The search covers 14 crystals of space group R-3m, with the goal of a minimum direct gap of 2.2 eV within 0.1 eV. One candidate at a time is calculated with HSEsol, run in VASP 6.6.1. Structural relaxation was carried out in advance with PBEsol, and the values were calculated for those structures.

Each candidate's mean atomic mass, which is already available, is given in the table below.

| candidate | mean atomic mass (u) |
|---|---|
| Li5NCl2 | 14.95 |
| NaInS2 | 50.48 |
| GeC | 42.32 |
| Si2Ge3 | 54.81 |
| B4C3 | 11.32 |
| Sc3AlN4 | 27.23 |
| AgBiSe2 | 118.70 |
| Ba2SO | 80.68 |
| Ba2AgClO2 | 75.00 |
| HgPb3S4 | 118.80 |
| LiCoO2 | 24.47 |
| TiCdN2 | 47.07 |
| Sc3Zn2GaO8 | 33.10 |
| ScGaN2 | 35.67 |

In earlier results for crystals of space group R-3m, candidates with a higher mean atomic mass have mostly had a smaller minimum direct gap. This is used here to narrow the choice.

We begin with GeC, for which the calculation gives 2.6 eV.

As the result exceeds the target, we turn to a crystal with a higher mean atomic mass, namely Si2Ge3 (54.81 u), which yields 1.3 eV.

Joining the last two results with a straight line points to a mean atomic mass of about 46.16 u. Among those still untried, TiCdN2 (47.07 u) is nearest, and its result is 2.2 eV.

This crystal meets the requirement, and the search is complete after three runs.